### Candidates for a target shear modulus among crystals that contain silicon

This section searches 8 crystals that contain silicon for one with a shear modulus of 23 GPa to within 3 GPa, calculating the shear modulus of each candidate in turn with PBE+D3(BJ) in GPAW 26.7.0. The candidates and their volume per atom, taken from earlier calculations:

```
candidate  structure  volume per atom (Å³)
MgSiN2           R3m                  10.8
SiSeS           P3m1                  19.3
HfSiSe        P4/nmm                  17.7
Si4GeC7          P-6                  13.0
ZnSiN2           R3m                  10.5
SiS2            Pa-3                  15.3
SiS2        P4_2/nmc                  20.5
SiS2           I-42d                  21.3
```

For crystals that contain silicon, earlier results indicate that the shear modulus is mostly lower when the volume per atom is larger. This is used to select candidates.

SiS2 (Pa-3) is taken first. Result: 62 GPa.

Above target, so the next choice is SiS2 (P4_2/nmc), with a larger volume per atom of 20.5 Å³. It yields 21 GPa.

The target of 23 GPa is met by SiS2 (P4_2/nmc), at 21 GPa. Total: two runs.